Which of 17 crystals that contain aluminium has a band gap of 1.88 eV, within 0.09 eV? Calculations in GPAW with revPBE answer this, one candidate after another. Before these calculations, the structures were relaxed with another method. That method was PBE. Before the search, the mean atomic mass is known for all candidates. Here are the values.

```
candidate    structure  mean atomic mass (u)
GaAlN2        I4_1/amd                    31
LaAl2BiO6        P-3m1                    50
Nb3AlN4          Pm-3m                    45
Al2O3             C2/m                    20
Nb4AlTe8         F-43m                   109
YAlInN3           P3m1                    45
AlFeBi2O6       P4/mmm                    60
InAlSb2          P-4m2                    96
AlB2SbP2          P3m1                    39
MnAlGa2        Heusler                    55
Al2CdSe4        spinel                    69
Al4SbAs2P        P-42m                    51
AlGa3Sb2As2         Cm                    79
AlGaSe3           C2/m                    67
Al8Cu2PtRu          C2                    53
MnAlPt2        Heusler                   118
YAl2GaN4          P3m1                    34
```

Earlier results for crystals that contain aluminium help here. In them, mean atomic mass and band gap mostly move in opposite directions. The choice of candidate follows from this. The first candidate is Al2O3. Its band gap comes out at 4.52 eV. Since the result is too high, the next candidate has a higher mean atomic mass. It is AlGa3Sb2As2, whose mean atomic mass is 79 u. The calculation gives 0.00 eV. Since the result is too low, the next candidate has a lower mean atomic mass. It is AlB2SbP2, whose mean atomic mass is 39 u. The calculation gives 0.64 eV. The value is too low. We therefore choose a crystal with a lower mean atomic mass. That crystal is GaAlN2, with 31 u. It gives 1.99 eV. Drawing a straight line through the two latest results gives a mean atomic mass of about 32 u. The nearest candidate left is YAl2GaN4, with a mean atomic mass of 34 u. Its result is 1.91 eV. This crystal meets the target within the tolerance. No further candidates are needed.